Search among films with (110) faces for a target ionisation energy

The target was an ionisation energy of 6.5 eV, within 0.2 eV, among 10 films with (110) faces. Calculations used LAK in VASP 6.6.1, one candidate at a time. The calculations used structures relaxed beforehand with r2SCAN. Earlier calculations had already given the band gap for every candidate. These values are shown in the table.

| candidate | crystal structure | film | band gap (eV) |
|---|---|---|---|
| ZnS(110) | zinc blende | 11.6 Å | 3.251 |
| BSi2As(110) | I-42d | 3.6 Å | 0.446 |
| AlPO4(110) | C222_1 | 10.2 Å | 5.911 |
| TiCoBi(110) | half-Heusler | 8.4 Å | 0.408 |
| GaAs(110) | zinc blende | 6.0 Å | 0.675 |
| Li4HN(110) | I4_1/a | 6.8 Å | 1.871 |
| HgS(110) | zinc blende | 22.9 Å | 0.486 |
| GaP(110) | zinc blende | 7.7 Å | 1.781 |
| SnSeS(110) | Imma | 10.6 Å | 1.046 |
| TaAlO4(110) | I4_1md | 4.6 Å | 4.409 |

Among films with (110) faces, a larger band gap had mostly gone with a higher ionisation energy in earlier results. The search used this as a guide, within films with (110) faces only.

The first calculation, for BSi2As(110), returned 4.9 eV.

The result lay below the target. The next candidate, Li4HN(110), had a larger band gap (1.871 eV) and gave 3.4 eV.

Against expectation, Li4HN(110) moved the result away from the target, showing that the band gap did not account for everything. The search continued. Since the value fell short of the target, AlPO4(110) was chosen for its larger band gap of 5.911 eV. Its result was 8.5 eV.

From the last two points, a straight line gave about 4.327 eV for the band gap at the target. TaAlO4(110), with 4.409 eV, was nearest among those left and gave 8.4 eV.

The result lay above the target. The next candidate, ZnS(110), had a smaller band gap (3.251 eV) and gave 6.5 eV.

With this result inside the tolerance, the crystal was identified and no further candidates were examined. The search used five runs.